# Matching a target band gap within crystals that contain phosphorus

The question is which of 12 crystals that contain phosphorus reaches a band gap of 1.536 eV, within 0.060 eV. Each candidate is calculated in turn, with TPSS in VASP 6.6.1. These calculations start from structures relaxed with another method, r2SCAN. The mean atomic mass is already known for each candidate:

| candidate | structure | mean atomic mass (u) |
|---|---|---|
| MgSiP2O8 | Amm2 | 20.2 |
| WMoBiP3 | Cm | 96.9 |
| CsZn4P3 | P4/mmm | 60.9 |
| Ga2AsP | R3m | 61.3 |
| CoIrAsP | Pmm2 | 89.3 |
| Al3Ga2InAs5P | Cm | 61.7 |
| Cd2PCl | R3m | 72.8 |
| In5As4P | I-4m2 | 90.5 |
| InP | rock salt | 72.9 |
| Al3P2N | P3m1 | 26.2 |
| GaIn5SbP5 | Pmm2 | 76.7 |
| AlGa2InP4 | P-42m | 50.6 |

Among crystals that contain phosphorus, a higher mean atomic mass mostly goes with a smaller band gap, according to earlier results. We use this to choose the next candidate. The search starts with InP. Result: 0.000 eV. Below the target. Next candidate: AlGa2InP4, with a lower mean atomic mass of 50.6 u. Result: 1.557 eV. The result is within the tolerance. This crystal is the answer. The search took two runs.